## A target surface energy among films with (10-10) faces

Search among 15 films with (10-10) faces for one with a surface energy of 1.74 J/m², with a tolerance of 0.09 J/m². The surface energy of each candidate is calculated in turn, with PET-OMAD-S in UPET. Previous calculations give these mean nearest-neighbour distances for the candidates.

```
candidate	crystal structure	film	mean nearest-neighbour distance (Å)
GaP(10-10)	wurtzite	13.5 Å	2.32
AlIn2P3(10-10)	P-3m1	9.9 Å	2.50
CdSe(10-10)	wurtzite	18.6 Å	2.60
Zr2VN3(10-10)	P-3m1	8.1 Å	2.06
WTeO6(10-10)	R-3	7.3 Å	1.84
ZrMo2N3(10-10)	P6_322	4.3 Å	2.06
ZrN(10-10)	NiAs type	8.3 Å	2.24
ScCuSi(10-10)	P-62m	16.4 Å	2.53
NiAg(10-10)	R-3m	6.2 Å	2.49
MgSn2Br6(10-10)	P-31m	18.2 Å	2.72
In6Sb5P(10-10)	P-3m1	7.3 Å	2.83
ScRuGe(10-10)	P-62m	5.9 Å	2.54
ZrHf(10-10)	R-3m	3.6 Å	2.93
HfNbAlC(10-10)	P-3m1	8.3 Å	2.31
AlSb(10-10)	wurtzite	3.8 Å	2.62
```

Within films with (10-10) faces, earlier results mostly pair a larger mean nearest-neighbour distance with a lower surface energy. The selection follows this.

ZrMo2N3(10-10) is calculated first and gives 2.32 J/m².

With the value too high, ZrN(10-10) comes next for its larger mean nearest-neighbour distance of 2.24 Å, and it gives 1.72 J/m².

Found it. This crystal meets the tolerance after two runs.